## Screening crystals that contain lithium for a wanted minimum direct gap

Goal: among 9 crystals that contain lithium, find one with a minimum direct gap of 1.333 eV (tolerance 0.100 eV). Each candidate is calculated separately in VASP at the LDA level. Relaxation of the structures was done separately, with PBE, before the runs listed here. Candidates with their known mean atomic mass:

| candidate | mean atomic mass (u) |
|---|---|
| LiInTe2 (I-42d) | 94 |
| LiTa2AgO6 (R3) | 57 |
| LiScIr4O8 (F-43m) | 68 |
| Li2MgSi2O6 (R-3) | 17 |
| LiInSe2 (I-42d) | 70 |
| NaLiNb2O6 (R32) | 31 |
| LiHf2BiO6 (P4/mmm) | 67 |
| LiTaO3 (R-3) | 47 |
| LiTaO3 (C2/c) | 47 |

Among crystals that contain lithium, a higher mean atomic mass mostly goes with a smaller minimum direct gap, according to earlier results. The choice follows this.

For NaLiNb2O6, taken first, the minimum direct gap is 2.240 eV. Since the value is too high, a crystal with a higher mean atomic mass is chosen next. This is LiTaO3 (R-3), with 47 u, and it gives 4.385 eV. LiTaO3 (R-3) does not fit the trend and moves the value away from the target. The mean atomic mass cannot be the whole story. To bring the value down, LiInTe2 is chosen (mean atomic mass 94 u, higher). Result: 1.260 eV. This is the crystal that was looked for, so the search stops here.